Ionisation energy target across films that contain hydrogen

Which of 10 films that contain hydrogen has an ionisation energy of 4.1 eV, within 0.1 eV? Candidates are calculated one by one with PBEsol in VASP 6.6.1.

For each candidate, band gap is already known from earlier calculations:

```
candidate        crystal structure                     film  band gap (eV)
Cs3HF2(001)                   Immm                   12.8 Å          2.510
CsHClF(010)                   Ima2                   10.3 Å          4.998
CuH(11-20)                wurtzite                    4.2 Å          0.828
YH2Cl(11-20)                P6/mmm                   11.4 Å          1.032
MgZnHF3(110)                  Cmcm                   13.5 Å          5.082
RbKH2(001)                       –  11 Å, Rb at the surface          2.507
Ca2HN(10-10)                 P-3m1                    9.0 Å          1.282
Cs2PtH2Br4(110)                  –    8 Å, H at the surface          2.555
BaH2(010)                     Pnma                    4.1 Å          2.579
LiHC2O2(010)                   P-1                   14.1 Å          2.956
```

Among films that contain hydrogen, earlier results link a larger band gap to a higher ionisation energy in most cases. The search uses this to pick the next candidate.

Starting point Ca2HN(10-10), result 2.5 eV. Result too low. Next candidate BaH2(010), band gap 2.579 eV, larger than before. Result 4.1 eV. That matches the target of 4.1 eV, so this crystal is the answer. Search closed after two runs.